This search concerns CdTe (zinc blende). We want the shear strain between [001] and [110] at which its minimum direct gap is 0.38 eV, within 0.01 eV. All runs use optB88-vdW in CP2K. You can run the calculation at 0, +1.5, +3 and +4.5 %, but at no other setting.

At 0 %, the first run gives 0.47 eV. The first run used the setting at one end of the range, and its value is too high. Only settings on one side are left. The next run uses +1.5 %. It gives 0.44 eV. A linear estimate from the last two runs gives about +4.5 %. The nearest setting available is +4.5 %. There we get 0.38 eV. We are close enough to 0.38 eV now, so we stop. In total we made three runs.